At what biaxial strain in the (100) plane does the mean nearest-neighbour distance of Ni4CuAgSn2 (P4/mmm) come to 2.56 Å within 0.01 Å? I determined this with PBE calculations in VASP. The available runs cover -3, -2, -1 and 0 % and nothing in between.

My first calculation is at −1 %. It gives 2.59 Å. With the value too high, I used what is known from physics: stretching a crystal usually moves its atoms apart. That pointed me to −3 %, and the run gave 2.54 Å. Drawing a straight line through the last two results puts the target at about −2.2 %. At −2 %, the nearest setting I can use, the result is 2.56 Å. That is within the tolerance, so I ended the search here after three runs.